## In search of the right biaxial strain in the (110) plane: the mean nearest-neighbour distance of Al4Co3Rh (Im-3m)

The aim here is to find the biaxial strain in the (110) plane at which Al4Co3Rh (Im-3m) attains a mean nearest-neighbour distance of 2.472 Å, to within 0.003 Å. The answer comes from calculations with PBE, run in VASP. Within this study, a crystal can be computed at -2.25, -1.5, -0.75 and 0 % only.

The first run, at -2.25 %, gives 2.452 Å.

It is well established that stretching a crystal usually moves its atoms apart. As the current result was too low, the setting -0.75 % was the sensible next choice, and it returned 2.490 Å.

The two latest results, joined by a straight line, suggest about -1.46 %. At -1.5 %, the closest available value, the calculation gives 2.471 Å.

With this result inside the tolerance, the search is complete after three runs.